**Finding the pressure that gives Mg2ZnGe3S6 (P2/m) the wanted mean nearest-neighbour distance**

To find the pressure that gives Mg2ZnGe3S6 (P2/m) a mean nearest-neighbour distance of 2.55 Å (within 0.01 Å), I ran VASP 6.6.1 with PBEsol at several settings. We can only run it at 0, 3, 6 and 9 GPa.

The starting point was 9 GPa, which gave 2.52 Å.

The value so far is too low. We know that pressure usually brings the atoms closer together. So I tried 3 GPa next. It gives 2.57 Å.

A linear estimate from the last two runs puts the target near 5.4 GPa. I used 6 GPa, the closest setting available. The result was 2.55 Å.

This lies within the tolerance of the target. The search took three runs.